## Determination of the biaxial strain in the (0001) plane that gives GeSn2Se6 (P-31m) a prescribed minimum direct gap

This entry determines the biaxial strain in the (0001) plane at which GeSn2Se6 (P-31m) attains a minimum direct gap of 1.363 eV, within a tolerance of 0.010 eV. The calculations use TASK and were run in GPAW. Before these calculations, the structures were relaxed with a different method, r2SCAN+D3(BJ). The available settings are restricted to -1.2, 0, +1.2 and +2.4 %, and no intermediate values can be computed.

The initial run is made at 0 %. It gives 1.427 eV.
Being too high, this value calls for a second run, since the direction of change cannot be inferred from one result. At +2.4 % the value is 1.177 eV.
The target lies between the results at 0 % and +2.4 %, so the next run is at +1.2 %, between the two. It gives 1.361 eV.
The result is thus close enough to the target, and the search is complete after three runs.
If one interpolates between the runs, the setting for exactly 1.363 eV is about +1.16 %.